At which share of Cu replaced by Au does the maximum atomic spin moment of CoCu3 (Cmcm) come to 1.59 μB, within 0.01 μB? We answered this with PBEsol calculations in the unnamed plane-wave code. Only 0, 4.17, 8.33 and 16.67 % are available as settings for the runs.

At 0 %, the result is 1.55 μB. The first run, at one end of the range of settings, gave a value below the target. All remaining settings lay on one side of it. We therefore ran 4.17 % next, which gave 1.59 μB. This lies within the tolerance, which ends the search after two runs.